A density of states near the Fermi level of 0.39 states/eV per atom, to within 0.03 states/eV per atom, is sought among 13 crystals that contain palladium. Each candidate in turn is calculated with PBEsol in VASP. The following table lists the volume per atom of the candidates, drawn from calculations carried out earlier.

| candidate | structure | volume per atom (Å³) |
|---|---|---|
| CoPdSi | P-62m | 12.23 |
| MnGaPd2 | Heusler | 14.17 |
| SrPd2O6 | P-31m | 13.66 |
| Pd2SiGe | P4/mmm | 14.76 |
| Y2InPdSn4 | P4/mmm | 22.90 |
| PdBi | NiAs type | 22.10 |
| Na4NiPdAs4 | C2/m | 21.27 |
| Fe2CoPd | Pmmm | 12.07 |
| InPd2Sb | P-6m2 | 19.78 |
| CoPdTe2Se2 | P2/m | 20.59 |
| AlFeCo3Pd3 | P-4m2 | 12.53 |
| Ag2Pd | C2/m | 15.82 |
| Pd3Pt | R-3m | 14.63 |

For crystals that contain palladium, previous results indicate that the volume per atom and the density of states near the Fermi level tend to move in opposite directions, a larger volume per atom mostly accompanying a lower density of states near the Fermi level. The next candidate is chosen with this in mind.

First, InPd2Sb is calculated, giving a density of states near the Fermi level of 0.49 states/eV per atom. The value is too high. A crystal with a larger volume per atom is taken next, CoPdTe2Se2 (20.59 Å³), and gives 0.38 states/eV per atom. The crystal sought has therefore been found, after two runs.